# Solution: choosing the biaxial strain in the (100) plane that gives Si2As2O (Cmc2_1) its wanted minimum direct gap

For Si2As2O (Cmc2_1), find the biaxial strain in the (100) plane at which the minimum direct gap comes to 1.168 eV within 0.006 eV. Each run is a calculation with PBEsol in VASP. The setting must be one of -2.25, -1.5, -0.75 and 0 %, as no other runs are possible.

Starting at 0 %, the result is 1.203 eV. At the outermost setting the value was already too high. The remaining settings therefore all lie on one side, and −1.5 % comes next, giving 1.128 eV. From the last two runs, a linear estimate gives about −0.70 %. Of the settings available, −0.75 % is nearest: 1.166 eV. Here the result meets the target of 1.168 eV within the tolerance, and the search is finished.